To find a crystal among 14 crystals that contain zinc with a volume per atom of 27.516 Å³ (within 0.700 Å³), candidates were calculated one after another at the PBE+D3 level using CP2K.

Each candidate's mean atomic mass, known in advance, is listed below.

| candidate | structure | mean atomic mass (u) |
|---|---|---|
| MgZnBr4 | Cmmm | 68.22 |
| ZnTe | P6_3mc | 96.49 |
| ZnIn2Te4 | I-4 | 115.06 |
| Zn2Al3 | Immm | 42.34 |
| ZnSnN2 | R3m | 53.03 |
| Zn4Te3Se | P-4m2 | 90.41 |
| MgZnF4 | Cmmm | 27.61 |
| ZnCdSe2 | P-4m2 | 83.93 |
| Zn3HgTe4 | P3m1 | 113.39 |
| Sr2Zn4InTl | R-3m | 94.50 |
| ZnCd4Se5 | Imm2 | 90.99 |
| ZnF2 | fluorite | 34.46 |
| ZnSn2O3 | P2_1/m | 58.47 |
| Zn2TeSe | P3m1 | 84.33 |

The choice among the candidates is guided by earlier results for crystals that contain zinc, in which a higher mean atomic mass mostly came with a larger volume per atom.

The search starts with ZnTe, which yields a volume per atom of 28.784 Å³.

With the result above the target, we turned to ZnCd4Se5, whose mean atomic mass of 90.99 u is lower, and found 27.545 Å³.

This crystal is therefore the one that was looked for, and the search ends after two runs.